Aim: among 12 crystals that contain cadmium, find one with a minimum direct gap of 2.4 eV, within 0.1 eV. Candidates are calculated one by one with PBE0@PBE in GPAW 26.7.0. Geometries come from an earlier relaxation with PBE. The candidates, with their known mean atomic mass:

| candidate | structure | mean atomic mass (u) |
|---|---|---|
| ZnCd2Se3 | P3m1 | 87.85 |
| BaCd2P2 | P-3m1 | 84.82 |
| CdCO3 | R-3c | 34.48 |
| CdAl2O4 | spinel | 32.91 |
| MgCdW2O8 | P2 | 52.70 |
| MgCd2SnO4 | Pmm2 | 53.98 |
| ZnCd2SeS2 | P3m1 | 72.22 |
| ZnCdW2O8 | P2 | 56.12 |
| CdSeO4 | Cmcm | 42.56 |
| Zn5CdSe6 | P3m1 | 76.09 |
| ZnCdSn2O6 | Cm | 51.12 |
| Zn2CdSe3 | Imm2 | 80.01 |

Among crystals that contain cadmium, a higher mean atomic mass has mostly gone with a smaller minimum direct gap in earlier results. The search uses this as a guide, within crystals that contain cadmium.

1. First candidate: ZnCdW2O8. It gives 5.4 eV.
2. Too high. The next candidate should have a higher mean atomic mass, so ZnCd2Se3 (87.85 u) is tried. It gives 2.1 eV.
3. Joining the last two points with a straight line gives a mean atomic mass near 84.97 u. BaCd2P2, with 84.82 u, is nearest among the rest and gives 2.0 eV.
4. Against the rule of thumb, BaCd2P2 ends up further from the target. Clearly mean atomic mass is not the only factor. The search goes on. Since the value is too low, Zn2CdSe3 is chosen for its lower mean atomic mass of 80.01 u. Its result is 2.4 eV.

This is the crystal that was looked for, so the search ends here.